We look for the biaxial strain in the (0001) plane that brings the density of ZnHgSeS (R3m) to 6.68 g/cm³, to within 0.01 g/cm³, calculating with PET-OMAD-S in UPET 0.3.1. Only the settings -1, 0, +1 and +2 % were available for the calculations.

The search begins at 0 %, with a result of 6.59 g/cm³.

The value so far is too low. Since stretching a crystal usually lowers its density, the next setting should lie on the side that corrects this, so we try -1 %, which gives 6.68 g/cm³.

The result is within the tolerance, so the search is complete after two runs in total.